Share of Se replaced by Te and the lattice parameter a of Pb2SeS (single layer)

Task: find the share of Se replaced by Te at which Pb2SeS (single layer) has a lattice parameter a of 4.3727 Å (tolerance 0.0050 Å). Method: r2SCAN, in VASP 6.6.1. Given: calculations can be carried out at 0, 25, 50, 75 and 100 % and at no intermediate or further setting.

First result, at 25 %, is 4.3280 Å. The result falls short of the target. To find the direction, a second run is made at 75 %, giving 4.3885 Å.

Since the target falls between the results at 25 % and 75 %, the next run is at 50 %, which lies between them. Result: 4.3616 Å. Between 50 % and 75 % there is no further setting, and the target of 4.3727 Å lies between their results. Neither result is within the tolerance. The best available is 50 %, which gives 4.3616 Å. Interpolating linearly gives an estimate of about 60 % for the target.

Each run described above appears below, listed in the order it was made.

```
share replaced (%)   a (Å)
25                  4.3280
75                  4.3885
50                  4.3616
```